A longitudinal speed of sound of 3.497 km/s, within 0.100 km/s, is sought among 12 crystals that contain strontium. Candidates are calculated one after another with MACE-MPA-0 in MACE 0.3.16.

The table lists the candidates with their known mean atomic mass.

```
candidate,structure,mean atomic mass (u)
Sr2HfRuO6,P4/mmm,55
Sr6GeSnO2,Imm2,75
BaSrZrSnO6,P4/nmm,53
K5Sr2P3,Fmmm,46
Sr2NbSnO6,P4/mmm,48
SrCaSn2O6,Fm-3m,46
BaSrHfTiO6,F-43m,55
Sr2MgPd2,C2/c,82
Sr4As2O,I4/mmm,74
BaSr5O6,P-62m,56
BaSrCuO3,C2/m,56
Sr2ZrPbO6,Fm-3m,57
```

Earlier results for crystals that contain strontium suggest a rule. A higher mean atomic mass mostly comes with a lower longitudinal speed of sound. Candidates were chosen with this in mind.

1. The first calculation, for Sr2ZrPbO6, gives 6.031 km/s.
2. This is too high. A crystal with a higher mean atomic mass is next. This is Sr2MgPd2, with a mean atomic mass of 82 u. It gives 3.553 km/s.

The crystal meets the condition. The search took two runs.